### A maximum zone-centre phonon frequency without LO shift target and a screen of crystals that contain silver

To find a crystal among 10 crystals that contain silver with a maximum zone-centre phonon frequency without LO shift of 163.39 cm⁻¹ (within 10.00 cm⁻¹), I calculated candidates one at a time using PBE in VASP.

The mean atomic mass is already known for every candidate, as listed below.

| candidate | structure | mean atomic mass (u) |
|---|---|---|
| AlGaAg2S4 | I-4 | 55.1 |
| AgW3 | P2/m | 164.8 |
| NaYInAg | P4mm | 83.6 |
| AgS3 | Im-3m | 51.0 |
| Na2InAgP2 | P-4m2 | 55.1 |
| AgI | zinc blende | 117.4 |
| Ag4I3Cl | Pm-3m | 106.0 |
| KAgSiF6 | F-43m | 32.1 |
| Ag3IBr2 | P-3m1 | 101.7 |
| NaAg3Cl4 | P-43m | 61.1 |

Among crystals that contain silver, a higher mean atomic mass mostly goes with a lower maximum zone-centre phonon frequency without LO shift, at least in earlier results. That is a useful guide here.

Starting with AlGaAg2S4, the result is 410.57 cm⁻¹.

To bring the value down, AgI is next, as its mean atomic mass is higher (117.4 u). The result is 89.90 cm⁻¹.

The last two results, joined by a straight line, reach the target at a mean atomic mass of about 103.1 u. So next is Ag3IBr2, with 101.7 u, giving 114.96 cm⁻¹.

From a linear estimate, the target should be near a mean atomic mass of 71.4 u. Among the remaining crystals, NaAg3Cl4 (61.1 u) is closest and gives 190.41 cm⁻¹.

Based on a straight line through the previous two results, a mean atomic mass of about 75.6 u should do it. That makes NaYInAg (83.6 u) the best choice left, and it gives 164.21 cm⁻¹.

Close enough: this is the crystal that was wanted.